This memo reports a search for the biaxial strain in the (100) plane at which Ga3InP4 (Cm) has a band gap of 0.810 eV, to within 0.030 eV. All runs use PBEsol in VASP. Only the following settings can be checked: 0, +1.2, +2.4 and +3.6 %.

Run 1 was made at +3.6 % and gave 0.624 eV. Too low at the extreme setting means every candidate left lies on one side of it. The next run uses +1.2 % and returns 1.016 eV. On a linear estimate the target lies at about +2.5 %. Running at the nearest available setting, +2.4 %, yields 0.800 eV. This lies within tolerance of the target of 0.810 eV, and the search ends after three runs.